Matching a wanted maximum instantaneous d-shell moment across crystals of space group P4/mmm that contain oxygen

Goal: a maximum instantaneous d-shell moment of 4.7 μB, within 0.1 μB, among 14 crystals of space group P4/mmm that contain oxygen. Candidates are calculated singly with PBEsol+DMFT in w2dynamics. The crystal structures had been relaxed with r2SCAN before these calculations. The DMFT results are for the paramagnetic state at 600 K. The maximum lasting d-shell moment of every candidate is already known from earlier calculations. The table lists these values.

```
candidate  max. lasting moment of a d shell (μB)
Ca2TaFeO6                                  4.599
SrYFe2O5                                   4.113
SrCrO2                                     3.816
BaYFe2O5                                   4.124
BaCuO2                                     0.098
MgCuO2                                     0.916
ZnCuO2                                     0.924
TaFePb2O6                                  4.656
TiTaPb2O6                                  0.269
Ca2Cr2O5                                   2.830
SrLuFe2O5                                  4.088
Ca2Ti2O5                                   0.150
SrFeO2                                     3.799
CaYFe2O5                                   4.098
```

Earlier results hold a useful trend for crystals of space group P4/mmm that contain oxygen. Their maximum instantaneous d-shell moments mostly rise with their maximum lasting d-shell moments, so a larger maximum lasting d-shell moment points to a larger maximum instantaneous d-shell moment, and this guides the choice.

The first candidate is ZnCuO2, with a maximum instantaneous d-shell moment of 1.0 μB. Below the target: the next choice is TaFePb2O6, with a larger maximum lasting d-shell moment of 4.656 μB, giving 4.7 μB. This is the crystal sought. It was found after two runs.